This search looks among 11 crystals of space group Pm-3m that contain sulfur for one whose volume per atom equals 29.4 Å³, within 0.5 Å³. Candidates are calculated one after the other with SevenNet-l3i5 in SevenNet 0.13.0.

The candidates are listed below together with their mean atomic mass, which does not need to be calculated.

```
candidate  mean atomic mass (u)
Pt4SeS3                  119.43
Zn3PbS4                   66.45
Mg3ZnS4                   33.32
MgZn3S4                   43.59
S                         32.06
Pt4Se3S                  131.16
ScZr3S4                   55.86
SnPb3S4                  108.57
Mg4SO3                    22.16
Pb4Te3S                  155.46
Pb4TeS3                  131.57
```

In earlier results for crystals of space group Pm-3m that contain sulfur, the volume per atom mostly rises with the mean atomic mass, so that a higher mean atomic mass goes with a larger volume per atom. The candidates are chosen accordingly.

The first calculation is for SnPb3S4. Its volume per atom comes out as 26.6 Å³. Because the value is too low, the search turns to Pt4Se3S, which has a higher mean atomic mass (131.16 u). The calculation gives 18.1 Å³. The result for Pt4Se3S moved away from the target, against the rule of thumb, so the mean atomic mass is not all that decides the outcome. The search continues. To bring the value up, the next candidate should have a higher mean atomic mass. The choice is Pb4Te3S, at 155.46 u, which gives 33.7 Å³. The last result exceeds the target, so Pb4TeS3 is calculated next, with a lower mean atomic mass of 131.57 u. It gives 29.2 Å³. The search is complete after four runs, because this crystal matches the target within the tolerance.